Among 11 films with (001) faces, one is sought whose ionisation energy lies within 0.10 eV of 8.27 eV. Each candidate is calculated in turn with HSE06@PBE in GPAW. The structures used here come from an earlier relaxation carried out with PBEsol. The table below lists the band gap of each candidate, taken from earlier calculations.

```
candidate         crystal structure                    film  band gap (eV)
LuNbO4(001)                    P2/c                   7.8 Å            5.6
Zr3Hf3Se4O8(001)                  –  8 Å, Se at the surface            2.6
AlHO2(001)                     Pa-3                  11.9 Å            6.0
NaSb(001)                    P2_1/c                   5.5 Å            1.7
Mg2PbSe3(001)                     –  9 Å, Mg at the surface            0.9
ZrHfO4(001)                    P2/c                   5.3 Å            5.5
PdPtSe4(001)                 P2_1/c                   5.9 Å            1.6
Na2CdSnS4(001)                I-42m                   6.6 Å            1.5
Ca3Mo3S4O8(001)                   –   8 Å, S at the surface            2.9
BaZrS3(001)                    Pnma                   3.5 Å            1.9
TaAlO4(001)                    P2/c                   7.3 Å            4.9
```

Among films with (001) faces, earlier calculations indicate that a larger band gap usually goes with a higher ionisation energy, and the search is guided accordingly.

The first candidate is Na2CdSnS4(001), and its ionisation energy comes out at 7.11 eV.

Since the value lies below the target, Ca3Mo3S4O8(001) is chosen for its larger band gap of 2.9 eV. Its result is 7.11 eV.

This is too low, so a crystal with a larger band gap is taken next: ZrHfO4(001), with 5.5 eV. It gives 7.11 eV.

Too low. Moving to a larger band gap, the search takes AlHO2(001), whose band gap is 6.0 eV, and obtains 8.30 eV.

The value 8.30 eV for AlHO2(001) satisfies the target of 8.27 eV, which ends the search after four runs.